# Finding the pressure at which CdAu2Pt2Ge (P-6m2) reaches a target density

At which pressure does the density of CdAu2Pt2Ge (P-6m2) come to 15.532 g/cm³, within 0.020 g/cm³? This was determined from PBE calculations in VASP. Only the settings 0, 1.5, 3 and 4.5 GPa are accessible in the present set of runs.

The first run, at 0 GPa, gives 15.365 g/cm³.

At this stage the result was too low. It is known that pressure raises the density, so 1.5 GPa was chosen next, giving 15.530 g/cm³.

No further settings were tried, as this value falls within the tolerance. The search thus required two runs.